Which strain along [0001] under uniaxial stress brings the mean nearest-neighbour distance of Nb4InC3 (P6_3/mmc) to 2.282 Å, give or take 0.001 Å? The answer comes from PBEsol calculations in VASP. At present, the runs are limited to -1.6, -0.8, 0, +0.8 and +1.6 %.

The first run, at 0 %, gives 2.289 Å. The value so far is too high. Since stretching a crystal usually moves its atoms apart, the next run uses -1.6 %, which gives 2.282 Å. This is within the tolerance, so the search ends here.